# Searching crystals that contain lithium for a wanted minimum direct gap

Among 10 crystals that contain lithium, we looked for one with a minimum direct gap of 5.9 eV, within 0.1 eV. The minimum direct gap was calculated with PBE+D3(BJ) in CP2K, candidate by candidate. The crystal structures had been relaxed with PBE before these calculations. For each candidate, the mean atomic mass was known in advance. The table gives it.

```json
[
  {"candidate": "Li4CuAgP2 (R3m)", "mean atomic mass (u)": 32.64},
  {"candidate": "CsLiTeO4 (I-4)", "mean atomic mass (u)": 47.35},
  {"candidate": "Li6MgO4 (P6_3mc)", "mean atomic mass (u)": 11.81},
  {"candidate": "Li7AgO4 (R-3m)", "mean atomic mass (u)": 18.37},
  {"candidate": "LiCl (wurtzite)", "mean atomic mass (u)": 21.20},
  {"candidate": "LiGe2BiO6 (P4/mmm)", "mean atomic mass (u)": 45.72},
  {"candidate": "Li2Al3AgO6 (C2/m)", "mean atomic mass (u)": 24.89},
  {"candidate": "Na7LiB4O10 (P1)", "mean atomic mass (u)": 16.87},
  {"candidate": "NaLiCu2O4 (P-1)", "mean atomic mass (u)": 27.63},
  {"candidate": "Na3Li3Bi2 (P-6m2)", "mean atomic mass (u)": 63.47}
]
```

Earlier results for crystals that contain lithium showed a pattern. Those with a higher mean atomic mass mostly had a smaller minimum direct gap. This guided the choice.

A first calculation on CsLiTeO4 gave a minimum direct gap of 2.9 eV. Below the target. A crystal with a lower mean atomic mass was needed. We took LiCl (21.20 u), which gave 5.9 eV. This was the one. It met the target of 5.9 eV, and the search ended after two runs.